# Ti2SiPb3O9 (P4/mmm): pressure required for a given lattice parameter a

Task: find the pressure at which the lattice parameter a of Ti2SiPb3O9 (P4/mmm) reaches 3.883 Å, within 0.003 Å. Calculations use PET-OMat-S in UPET. The available settings are limited to 0, 2.5, 5, 7.5 and 10 GPa, and no runs are possible in between.

A first run at 0 GPa gives a value of 3.929 Å.

The result so far is too high, and pressure usually shortens the lattice parameters. On that basis the search continues with 5 GPa, which returns 3.893 Å.

A straight line through the two latest points meets the target near 6.4 GPa, so 7.5 GPa is chosen. Result: 3.876 Å.

No available setting meets the target. Settings 5 GPa and 7.5 GPa are adjacent and bracket 3.883 Å, yet both miss it by more than the tolerance. Closest result: 7.5 GPa, with 3.876 Å. A straight line between the two results crosses the target near 6.5 GPa.